## Search among crystals that contain antimony for a chosen density

Question: which of 10 crystals that contain antimony has a density of 7.20 g/cm³, within 0.10 g/cm³? Method: PBE in VASP 6.6.1, one candidate per run. The mean atomic mass is available for all candidates before the search. The list follows.

```
candidate            mean atomic mass (u)
LiSb2 (P6/mmm)                       83.5
ScSbTe4 (P4/mmm)                    112.9
Ga4Sb3P (P-43m)                      84.4
Sc2InSbAs2 (P6/mmm)                  79.4
Ge2SbO3 (R-3m)                       52.5
In3Sb (Immm)                        116.6
SnSb3 (Cu3Au type)                  121.0
Ag3Sb2 (P4_2/mcm)                   113.4
Au2Sb (Pn-3m)                       171.9
TaSb (zinc blende)                  151.4
```

Earlier results for crystals that contain antimony show that a higher mean atomic mass mostly goes with a higher density. This guides the choice of candidates. The search starts with Ge2SbO3. The result is 4.84 g/cm³. Too low. Ga4Sb3P is chosen next for its higher mean atomic mass of 84.4 u. The result is 5.08 g/cm³. The result is below the target. The next candidate should have a higher mean atomic mass. In3Sb, at 116.6 u, gives 6.85 g/cm³. Linear estimate from the last two results: mean atomic mass of about 123.0 u. Nearest remaining candidate: SnSb3, at 121.0 u. Result: 7.23 g/cm³. This crystal is the one sought. The search ends.